The aim is to find which of 10 crystals of four elements has an effective electron mass of 0.847 mₑ, within 0.070 mₑ. The effective electron mass is calculated for one candidate at a time with r2SCAN in VASP. Before the present calculations, each structure was relaxed with PBE. The table lists the band gap of each candidate, taken from earlier calculations.

| candidate | band gap (eV) |
|---|---|
| Al4Ga4P7N (Cm) | 0.548 |
| La2LuAlO6 (P4/mmm) | 2.714 |
| Ba3Ti2SnO9 (Cmmm) | 2.582 |
| YScSi2O7 (C2) | 5.200 |
| GaInTl2Se4 (I-42m) | 1.037 |
| HfAl2PbO6 (R32) | 2.750 |
| CsRbSnCl6 (F-43m) | 3.036 |
| Lu2ScAlO6 (R3) | 5.332 |
| Al2GaP2N (I-4m2) | 0.739 |
| Al10GaBN12 (P1) | 4.228 |

The choice is guided by earlier results for crystals of four elements: a larger effective electron mass is mostly found where the band gap is larger. The first calculation, for CsRbSnCl6, yields an effective electron mass of 0.642 mₑ. The value falls short of the target, so the search moves to a larger band gap. Al10GaBN12, at 4.228 eV, gives 0.328 mₑ. Against the trend, Al10GaBN12 moves the result away from the target. The search continues, with band gap treated as a guide rather than a rule. To bring the value up, Lu2ScAlO6 is calculated next, with a larger band gap of 5.332 eV. It yields 0.833 mₑ. The value falls inside the tolerance. This is the crystal the search was for.